# Li2O (antifluorite): the strain along [001] under uniaxial stress needed for a target minimum optical phonon frequency

Target: a minimum optical phonon frequency of 469.5 cm⁻¹, within 2.0 cm⁻¹, for Li2O (antifluorite). Setting varied: strain along [001] under uniaxial stress. Method: rigid-ion Morse in LAMMPS. Calculations are available only at 0, +1.5, +3 and +4.5 %.

The search starts at 0 %, which gives 487.4 cm⁻¹. An extreme setting was tried first and returned a value above the target. The search continues on the one side left, with +1.5 %, which gives 478.4 cm⁻¹.

A straight line through the last two runs reaches the target at about +3.0 %. The nearest available setting, +3 %, gives 468.2 cm⁻¹. The result lies close enough to 469.5 cm⁻¹, within the tolerance, and the search is complete.